# Identifying a crystal with a prescribed minimum direct gap among crystals that contain aluminium

The goal was to identify which of 12 crystals that contain aluminium has a minimum direct gap of 3.37 eV to within 0.20 eV. For this purpose, the minimum direct gap was calculated with r2SCAN in the unnamed plane-wave code, one candidate after another. All calculations were performed on structures that had previously been relaxed with PBE. The mean atomic mass of each candidate is already known and is listed in the following table.

| candidate | mean atomic mass (u) |
|---|---|
| Y2AlGa2InN6 (P1) | 45 |
| AlIn2P3 (P3m1) | 58 |
| AlInAsP (R3m) | 62 |
| KAlF4 (I-4m2) | 24 |
| Al2O3 (Pbcn) | 20 |
| Sc3Al2N5 (C2/m) | 26 |
| AlGa2In3N6 (Cm) | 50 |
| Al5InN6 (P31m) | 28 |
| ScAlGa6O12 (P1) | 34 |
| AlBAs2 (R3m) | 47 |
| Zn2Al3InO8 (Cm) | 32 |
| Sc3AlGa2N6 (Cm) | 32 |

Since earlier results for crystals that contain aluminium show that a smaller minimum direct gap is mostly found where the mean atomic mass is higher, the search was directed accordingly.

The initial calculation, for Sc3AlGa2N6, gives 2.86 eV.

As the value lies below the target, the search continued with Al5InN6, which has a lower mean atomic mass of 28 u and gives 3.43 eV.

This crystal is therefore the one sought, and the search ended after two runs.